At what pressure does Rb2HgF4 (I4/mmm) reach a band gap of 3.64 eV, to within 0.01 eV? To find out, we run HSE06@PBE calculations in GPAW 26.7.0 at several settings. Before these calculations, the crystal structures had been relaxed with r2SCAN. Only the following settings are available for runs: 0, 0.5, 1, 1.5 and 2 GPa.

We start at 0 GPa and get 3.67 eV. With the first run at the end of the range already too high, every remaining candidate lies on one side. The workflow picks 0.5 GPa and obtains 3.64 eV. This meets the target within the tolerance. The search took two runs in total.